At which strain along [111] under uniaxial stress does the volume per atom of W (Pm-3n) reach 16.528 Å³, within 0.007 Å³? Calculations with SevenNet-l3i5 in SevenNet are used to find it. Only the settings -2, -1, 0, +1 and +2 % are available for runs.

A first calculation at -1 % yields 16.431 Å³. Because stretching a crystal usually gives it more volume, a value that is too low calls for a move toward 0 %. That run gives 16.464 Å³. From the last two runs, a linear estimate gives roughly +1.9 %. The closest setting that can be used is +2 %. It yields 16.529 Å³. That meets the target of 16.528 Å³. Search complete.